Goal: find the strain along [010] under uniaxial stress at which TiMo (Cmmm) has a density of states near the Fermi level of 1.28 states/eV per atom (±0.01 states/eV per atom). All runs used PBE in GPAW. Runs are only available at -2.4, -1.6, -0.8 and 0 %.

A first run at 0 % gives 1.22 states/eV per atom. The value from the first run, at the edge of the available settings, is too low. That leaves one direction only, and −1.6 % gives 1.28 states/eV per atom. That is close enough, so the search stops after two runs.